Calculations with PBEsol in Quantum ESPRESSO are used to find the share of Cl replaced by I at which LiCl (rock salt) has a volume per atom of 21.77 Å³. A deviation of up to 0.50 Å³ is accepted. Only 0, 25, 50, 75 and 100 % are possible as settings for the runs.

The first run, at 0 %, gives 16.23 Å³. The first run used a setting at one end of the range, and its result was too low. Only settings on one side of it remain. The next run uses 25 % and gives 19.04 Å³. A linear estimate from the last two runs points to about 49 %. The closest setting on offer is 50 %. It gives 21.54 Å³. This is within the tolerance. The search is complete.